## Search among crystals of space group Pmm2 for a given band gap

Among 9 crystals of space group Pmm2, the workflow seeks one with a band gap within 0.1 eV of 1.9 eV, calculating the band gap with PBEsol in GPAW for one candidate at a time. The structures were relaxed beforehand with r2SCAN.

Candidates and their known mean atomic mass:

| candidate | mean atomic mass (u) |
|---|---|
| Hg4SeS3 | 122.2 |
| Zn4SeS3 | 54.6 |
| Cd4SeS3 | 78.1 |
| LiTi2AlO6 | 22.6 |
| Cs2TaNbO6 | 63.6 |
| Mg2ZnCdHg2Te6 | 116.1 |
| TlCuSeS | 94.7 |
| BaSrHfTiO6 | 54.7 |
| Cu5AgSn2 | 82.9 |

In earlier results on crystals of space group Pmm2, mean atomic masses and band gaps mostly move in opposite directions, a higher mean atomic mass going with a smaller band gap. The search relies on this.

The first candidate is BaSrHfTiO6, with a band gap of 2.5 eV. Next, with a higher mean atomic mass: Cd4SeS3 (78.1 u), giving 0.8 eV. The last two results give a linear estimate of about 63.0 u for the mean atomic mass, so Cs2TaNbO6, at 63.6 u, is next. It gives 1.9 eV. The crystal therefore meets the target 1.9 eV, which completes the search.